The volume per atom of GaAlN2 (P3m1) should come to 11.585 Å³, within 0.050 Å³. I search over the biaxial strain in the (0001) plane, with PET-OMat-S in UPET. The available settings are -3, -1.5, 0, +1.5 and +3 %, and nothing in between.

I start at 0 %. It gives 11.186 Å³. I need to correct a value that is too low. Given that stretching a crystal usually gives it more volume, the setting to try is +3 %. It yields 11.698 Å³. The target sits between the results at 0 % and +3 %. So I run +1.5 %. Result: 11.443 Å³. There is no setting to report. The target sits between the results for the adjacent settings +1.5 % and +3 %, and neither is close enough. Of the two, +3 % is closer (11.698 Å³). On a straight line between them, 11.585 Å³ corresponds to about +2.3 %.